The biaxial strain in its plane is varied until the calculated minimum direct gap of Ge2PBr (single layer) comes within 0.01 eV of 1.25 eV. All runs use LDA in PySCF. Structural relaxation preceded these calculations and was performed with PBE. No settings other than -2.4, -1.2, 0, +1.2 and +2.4 % are accessible to calculation.

A first calculation at 0 % gives a value of 1.28 eV. Since the value is too high and its dependence on the setting is not yet known, a further run is made at +1.2 %. It gives 1.25 eV. As this is within the tolerance of the target value, no further runs were made. The search required two runs.